At what biaxial strain in the (100) plane does GeSnSe4 (P2/m) have an in-plane stress of -1.6 GPa, within 0.3 GPa? This is determined by calculation, using PBE+D3(BJ) in VASP. Runs are limited to -3, -1.5, +1.5 and +3 %, and no intermediate settings are available.

Starting at +1.5 %, the value obtained is 1.4 GPa. It is known that more stretching needs more tensile stress. As the present value is too high, the next run uses -3 %, which returns -4.0 GPa.

The last two runs, joined by a straight line, point to about -1.0 %. The run at -1.5 %, the nearest available, gives -1.8 GPa. The value falls within tolerance, which concludes the search after three runs.